The Fermi velocity of HgRuP2 (R3m) is to be brought to 3.964 ×10⁵ m/s, within 0.010 ×10⁵ m/s, by choosing the pressure. The calculations use CP2K with rev-vdW-DF2. Calculations can be done at 0, 1.5, 3 and 6 GPa and at no other setting.

A first calculation at 0 GPa yields 3.760 ×10⁵ m/s. A value that is too low at the outermost setting leaves a single direction open. The search therefore continues with 3 GPa and obtains 3.876 ×10⁵ m/s.

A linear estimate from the last two runs puts the target at about 5.3 GPa. The nearest available setting, 6 GPa, gives 3.969 ×10⁵ m/s. The result lies close enough to 3.964 ×10⁵ m/s, so the search stops after three runs.

All runs described in this section are collected in the following table in the order they were carried out.

```
pressure (GPa),mean Fermi velocity (×10⁵ m/s)
0,3.760
3,3.876
6,3.969
```